**Identification of a crystal with a specified change in volume per atom among point defects in crystals that contain hafnium**

Among 13 point defects in crystals that contain hafnium, one with a change in volume per atom of -1.511 %, within 0.100 %, is sought. The change in volume per atom is calculated for one candidate at a time at the PBE+D3(BJ) level with VASP. Below, the candidates are given with the distance to the site's neighbours known from earlier calculations.

| candidate | crystal structure | defect | mean distance to neighbours (Å) |
|---|---|---|---|
| HfSnS4 | P-3m1 | Se-doped, cell of 24 atoms | 2.67 |
| HfPtTeSe3 | P3m1 | 16.7% P, −1% biaxial strain in the (0001) plane | 2.40 |
| HfSeS | P3m1 | P-doped, cell of 27 atoms | 2.54 |
| ZrHfSe3S | P3m1 | As-doped, cell of 24 atoms | 2.66 |
| Hf2SnS6 | P-3m1 | Br-doped, cell of 36 atoms | 2.77 |
| HfPtSe3S | P3m1 | I-doped, cell of 24 atoms | 2.70 |
| HfTi4Se7S3 | P3m1 | 16.7% P | 2.46 |
| ZrHfTeS3 | P3m1 | 3.7% As | 2.64 |
| Hf3ReS8 | P-6m2 | In-doped, cell of 36 atoms | 2.64 |
| HfMoS4 | P-6m2 | 6.25% Bi | 2.89 |
| ZrHfSe4 | P-3m1 | Cl-doped, cell of 36 atoms | 2.69 |
| HfTiTe2Se2 | P2/m | I-doped, cell of 24 atoms | 2.91 |
| Hf2TiS6 | C2/m | V-doped, cell of 36 atoms | 2.40 |

For point defects in crystals that contain hafnium, it is known from earlier results that the change in volume per atom is mostly larger where the distance to the site's neighbours is larger. This relation is applied when candidates are chosen.

The first candidate, Cl-doped ZrHfSe4, yields a change in volume per atom of -0.567 %. The value exceeds the target, so a candidate with a smaller distance to the site's neighbours is chosen. For P-doped HfSeS (2.54 Å), -1.460 % is obtained. With this value, the target of -1.511 % is reached, and this crystal was taken as the answer after two runs.